For Ge3Sn3N8 (R3), we search for the biaxial strain in the (0001) plane that brings the volume per atom to 13.334 Å³, allowing a deviation of 0.020 Å³. All runs use PBE in VASP 6.6.1. Only the following settings are available for runs: -0.8, 0, +0.8 and +1.6 %.

A first calculation at 0 % yields 13.499 Å³. At this stage the value is too high. Physics helps with the next step: stretching a crystal usually gives it more volume. We therefore choose −0.8 %, which gives 13.334 Å³. We have reached the target of 13.334 Å³ within the tolerance, which ends the search.